Among 9 crystals that contain selenium, we look for a density of 5.14 g/cm³, within 0.08 g/cm³. Calculations with SevenNet-l3i5 in SevenNet test the candidates one after another.

The table lists the known mean atomic mass of each candidate:

```
candidate,mean atomic mass (u)
SnPbSe2 (R-3m),121.0
Cd3Te2Se (Imm2),111.9
Zn4TeSe2S (P-42m),72.4
MgCdSe2 (P3m1),73.7
Al2BiSe4 (P4/nnc),82.7
KNi2Se2 (I4/mmm),62.9
Cd6TeSe2S3 (P4/mmm),88.0
Na2Mg2SiSe (Pmm2),33.6
Cd4Se3S (Cm),89.8
```

For crystals that contain selenium, earlier results help. When the mean atomic mass is higher, the density is mostly higher as well. The choice follows this trend.

The first candidate is MgCdSe2. Its density comes out at 4.29 g/cm³. That is too low. So a crystal with a higher mean atomic mass comes next: Cd4Se3S, whose mean atomic mass is 89.8 u. It gives 5.14 g/cm³. It meets the tolerance. This crystal is the answer, found after two runs.